## Tuning the volume per atom of ZnBeS2 (R3m) by means of the biaxial strain in the (0001) plane

The aim here is to find the biaxial strain in the (0001) plane at which ZnBeS2 (R3m) has a volume per atom of 16.775 Å³, within 0.040 Å³, using r2SCAN calculations in VASP 6.6.1. The workflow supports runs at the following settings only: -1.6, -0.8, 0, +0.8 and +1.6 %.

We start at 0 %, which gives 16.991 Å³. Because stretching a crystal usually gives it more volume and the current value is too high, the workflow selects −1.6 % as the next setting. It returns 16.589 Å³. A linear estimate from the last two results puts the target at roughly −0.86 %, so the next run is at −0.8 %. It gives 16.788 Å³. With this value inside the tolerance, the workflow finishes.